The question is: what pressure brings the density of Ga2SbAs (R3m) to 5.47 g/cm³, to within 0.03 g/cm³? The calculations use PBE in SIESTA. The available settings are 0, 1.5, 3, 4.5 and 6 GPa. Values between them cannot be run.

The first run, at 0 GPa, gives 5.09 g/cm³. The next run uses 3 GPa and gives 5.36 g/cm³. This choice follows from two facts: the value so far is too low, and pressure raises the density. A linear estimate from the last two runs puts the target near 4.2 GPa. We use the closest available setting, 4.5 GPa. It gives 5.48 g/cm³. This lies within the tolerance around the target, and the search is complete after three runs.